# Pressure as a control on the mean nearest-neighbour distance of MoTe2O9 (P-3m1)

The aim here is to find the pressure at which MoTe2O9 (P-3m1) attains a mean nearest-neighbour distance of 1.859 Å, to within 0.002 Å. The mean nearest-neighbour distance is computed with PBE in VASP. No settings other than 0, 5, 10 and 15 GPa were considered in the runs.

At 0 GPa, the initial run returns 1.901 Å. The current value is too high, and the physics offers a clear guide here: pressure usually brings the atoms closer together. Following this, the search turns to 5 GPa, where the value is 1.886 Å. The last two runs, joined by a straight line, point to roughly 14.0 GPa. At 15 GPa, the closest setting available, the value is 1.860 Å. With the result now inside the tolerance, the search ends. It required three runs in all.